# Search among crystals of space group P-3m1 for a target Young's modulus

Which of 16 crystals of space group P-3m1 has a Young's modulus of 402.10 GPa, within 10.00 GPa? I calculated the Young's modulus with PET-MAD-S 1.6 in UPET, one candidate at a time.

Values of the volume per atom from earlier calculations are available for all candidates. They are listed here.

```
candidate  volume per atom (Å³)
Lu2ScCd9                 22.237
Ca3LaSn2                 30.565
Al5Cu                    15.170
Ge3TeS2                  22.112
InAuSn2                  26.353
TiV2C3                    9.341
Cd2PbSe2S                23.983
YGa2N3                   11.047
YIn2N3                   13.173
HfTi2N3                  10.282
Li5AgCl6                 17.621
Ta5MoC6                  10.970
MgPb2S3                  23.587
Rb4VGaF12                16.448
YAl2N3                   10.321
HfW2MoN4                 10.431
```

I relied on a trend seen in earlier results for crystals of space group P-3m1: where the volume per atom is larger, the Young's modulus mostly falls. For the first candidate, YGa2N3, the Young's modulus is 247.86 GPa. That is too low, so I turned next to a crystal with a smaller volume per atom: TiV2C3, whose volume per atom is 9.341 Å³. It gives 404.97 GPa. I therefore take this crystal as the answer to the search, after two runs in total.